Which of the films with (010) faces reaches the target electron affinity

The target is an electron affinity of 3.893 eV, within 0.080 eV, among 8 films with (010) faces. We evaluate the candidates singly with PBEsol+D3(BJ) in GPAW. The crystal structures stem from an earlier PBEsol relaxation. The table below lists the band gap of every candidate from earlier calculations.

```
candidate        crystal structure                    film  band gap (eV)
Al2In2BAs5(010)                 Cm                   7.9 Å           0.84
MgCdSe2(010)                Pmn2_1                   8.5 Å           2.12
Al2GaAsP2(010)                Imm2                  11.7 Å           0.96
ZnCd2SeS2(010)                Imm2                  18.2 Å           1.32
GeTe2O6(010)                P2_1/c                  13.7 Å           2.37
Al3InAs4(010)                   Cm                  10.2 Å           0.76
CaF2(010)                        –   7 Å, F at the surface           6.65
Ca2BrF3(010)                     –  7 Å, Br at the surface           5.15
```

The search draws on earlier results for films with (010) faces, in which the electron affinity is mostly smaller where the band gap is larger.

The search starts with ZnCd2SeS2(010) and yields 4.455 eV. Since the value lies above the target, we choose a larger band gap and calculate GeTe2O6(010) (2.37 eV), which gives 4.162 eV. The result exceeds the target. We therefore pick Ca2BrF3(010), whose band gap is larger at 5.15 eV, and obtain 2.350 eV. The screening stops at this point. For the target of 3.893 eV, the results so far and the guiding rule call for a band gap between 2.37 eV and 5.15 eV. None of the candidates still untried lies in that interval. Of the crystals computed, GeTe2O6(010) comes closest, with 4.162 eV.